My question here is simple: what thickness of a film with (110) faces brings the mean nearest-neighbour distance of NiPt (P4/mmm) to 2.6023 Å, give or take 0.0020 Å? To find out, I ran MEAM calculations in LAMMPS. The settings available to me were limited to 3.8, 7.7, 11.5 and 15.4 Å.

I began with 7.7 Å, which gives 2.5850 Å.

The value is below the target. With only one point I cannot yet tell the direction, so my second run is at 3.8 Å, giving 2.5472 Å.

Since that went the wrong way, I switched to 11.5 Å on the other side, which gives 2.5971 Å.

That step went the right way but not far enough, so I went further, to 15.4 Å. It gives 2.6031 Å.

This falls within the tolerance, and I stopped there.